Mean nearest-neighbour distance of Mg3BN3 (P4/mmm) as a function of biaxial strain in the (100) plane

Which biaxial strain in the (100) plane gives Mg3BN3 (P4/mmm) a mean nearest-neighbour distance of 1.7903 Å within 0.0010 Å? Calculations with WC in SIESTA answer this. Calculations are available only at -0.75, 0, +0.75 and +1.5 %.

The search begins at -0.75 %, with a result of 1.7685 Å. The current value is too low. It is known that stretching a crystal usually moves its atoms apart. Accordingly, 0 % comes next and yields 1.7747 Å. By a linear estimate, the target lies at about +1.89 %. The next run uses +1.5 %, the nearest available, and gives 1.7902 Å. With the result this close to 1.7903 Å, within the tolerance, no further runs are needed. The search took three runs.